# Tuning the lattice parameter a of GaTe (single layer) by share of Te replaced by Se

This search finds the share of Te replaced by Se for which GaTe (single layer) reaches a lattice parameter a of 3.758 Å, with a tolerance of 0.020 Å. Runs use r2SCAN in GPAW. Runs are possible only at 0, 33.3, 66.7, 83.3 and 100 %.

Starting at 0 % gives 4.090 Å. The first run already used a setting at the end of the range, and its value came out too high. That leaves only the settings on one side of it, so the next run uses 33.3 %. It gives 3.992 Å. The trend is correct but the target is not reached. At 83.3 %: 3.831 Å. Continuing in the same direction to 100 % gives 3.772 Å. That meets the target within the tolerance. The search stops here after four runs.

The table below lists all runs described above, in the order in which they were made.

| share replaced (%) | a (Å) |
|---|---|
| 0 | 4.090 |
| 33.3 | 3.992 |
| 83.3 | 3.831 |
| 100 | 3.772 |